# A target surface energy among films that contain vanadium

One candidate at a time, PBEsol calculations in Quantum ESPRESSO give the surface energy of 17 films that contain vanadium, until one reaches 1.1 J/m² within 0.1 J/m².

For each candidate, the mean nearest-neighbour distance is already known from earlier calculations:

```
candidate       crystal structure    film  mean nearest-neighbour distance (Å)
Na3VO4(100)                 I-42m   7.5 Å                                 1.89
TiVSi4(010)                  Amm2   8.6 Å                                 2.45
Ta4V(010)                    Fmmm   6.9 Å                                 2.71
NaVO3(001)                   C2/c  11.1 Å                                 1.81
VPt2(010)                    Immm   9.4 Å                                 2.62
Zr2VCN2(010)                 Imm2   4.5 Å                                 2.10
Ta2V(110)                  I4/mmm   9.0 Å                                 2.60
HfV3(010)                    Cmmm   9.2 Å                                 2.55
NbVO4(100)                P-42_1m   7.0 Å                                 1.88
VN(11-20)                 WC type   5.4 Å                                 1.94
NbV2Si6(001)                 C222  12.8 Å                                 2.48
TaVN2(11-20)                P-6m2   8.5 Å                                 2.03
MgV2O6(110)                  C2/m   9.8 Å                                 1.72
V2CdO6(010)                  C2/m   7.1 Å                                 1.76
V2N(110)                 I4_1/amd   7.0 Å                                 1.90
HfTi2V2N5(001)               Immm  15.0 Å                                 2.03
ScVSi2Ge2(010)               Amm2   7.3 Å                                 2.52
```

In films that contain vanadium, the surface energy is mostly higher when the mean nearest-neighbour distance is larger, as earlier results show. The search uses this trend to pick candidates.

First calculated is HfTi2V2N5(001). Its surface energy comes out as 2.8 J/m². The result is too high, so the next candidate has a smaller mean nearest-neighbour distance: MgV2O6(110), with 1.72 Å. It gives 0.6 J/m². The linear estimate from the last two results is a mean nearest-neighbour distance of about 1.79 Å. The closest remaining candidate is NaVO3(001), with 1.81 Å. It gives 0.5 J/m². Contrary to the rule of thumb, NaVO3(001) lies further from the target, which shows that mean nearest-neighbour distance alone does not decide. The search goes on. To raise the result, the search moves to a larger mean nearest-neighbour distance, choosing VN(11-20) (1.94 Å). Its result is 3.6 J/m². Linear estimate from the last two results: a mean nearest-neighbour distance of about 1.84 Å. Nearest candidate left: NbVO4(100), with 1.88 Å, giving 1.1 J/m². With this value inside the tolerance, the crystal is the one sought, and the workflow finishes after five runs.